Aim: find the strain along [11-20] under uniaxial stress at which ZnHgS2 (P6_3mc) has a volume per atom of 22.63 Å³, within 0.01 Å³. Calculations with WC in SIESTA. The calculations can be done at 0, +0.8, +1.6 and +2.4 % and at no other settings.

First run at 0 %: 22.53 Å³.

So far the value is too low. The next run uses +1.6 %, chosen because stretching a crystal usually gives it more volume. It gives 22.63 Å³. The target was 22.63 Å³, and this result is within tolerance. Done.